**Band gap of MgZnCdO3 (P-3m1) as a function of biaxial strain in the (11-20) plane**

The question is which biaxial strain in the (11-20) plane gives MgZnCdO3 (P-3m1) a band gap of 2.63 eV, allowing 0.01 eV. It is settled by HSE06 calculations in VASP 6.6.1. Structural relaxation preceded these calculations and was done with PBEsol. Calculations are available only at the following settings: -2, -1, 0, +1 and +2 %.

The search begins at 0 %, with a result of 2.59 eV. Too low, and with only one point the trend is unknown. A run at −2 % gives 2.67 eV. Drawing a straight line through the two latest results puts the target near −1.0 %. At −1 %, the nearest setting, the result is 2.63 eV. That result meets the target of 2.63 eV within the tolerance, so no further runs are needed.